## Setting the pressure of YN (rock salt) through the uniaxial strain along z

This workflow searches for the uniaxial strain along z that brings the pressure of YN (rock salt) to -3.5 GPa (tolerance 0.2 GPa). Each run is a PBE calculation in the unnamed plane-wave code. No intermediate settings are available, as runs are limited to -2.5, -2, -1, -0.5, +1, +1.5, +2 and +2.5 %.

At -2 %, the initial run yields 3.5 GPa. Because stretching a crystal lowers the pressure in it and the current value is too high, the workflow selects +1 % as the next setting. It returns -1.5 GPa. A linear estimate from the last two results puts the target at roughly +2.20 %, so the next run is at +2 %. It gives -2.9 GPa. The last two runs, joined by a straight line, point to about +2.43 %. Running at the nearest available setting, +2.5 %, gives -3.5 GPa. This lies within the tolerance, so the search ends.